The question addressed here is which biaxial strain in the (0001) plane yields a mean nearest-neighbour distance of 2.2892 Å for ScInN2 (R-3m), within 0.0020 Å. It is answered by LAK calculations in VASP. The settings accessible to the calculations are restricted to -2, -1, 0, +1 and +2 %.

Starting at −1 %, the calculation yields 2.2826 Å. The last value was found to be too low. This points to the side of +1 %, because stretching a crystal usually moves its atoms apart, and a value of 2.3061 Å was obtained with that setting. A linear estimate from the last two runs places the target at about −0.4 %. The calculation is therefore performed at 0 %, the closest available setting, and yields 2.2942 Å. The search was ended without a match. Although 2.2892 Å lies between the results of −1 % and 0 %, adjacent in the set of available settings, both deviate by more than the tolerance. The nearest value, 2.2942 Å, was obtained with 0 %, and interpolation places the target at about −0.4 %.